Calculations with PBE in VASP 6.6.1 locate the pressure that brings the volume per atom of Co2PdRuSi8 (P4/mmm) to 14.030 Å³, within 0.030 Å³. Results are available solely for 0, 2, 4 and 8 GPa.

At 4 GPa the result is 13.849 Å³.

With the current value too low, the search moves to 0 GPa, because pressure lowers the volume per atom. This setting gives 14.194 Å³.

A linear estimate places the target at about 1.9 GPa. The run at the nearest setting, 2 GPa, yields 14.015 Å³.

This meets the target within the tolerance and concludes the search.

The table below gives every run in sequence.

```
pressure (GPa)  volume per atom (Å³)
4                             13.849
0                             14.194
2                             14.015
```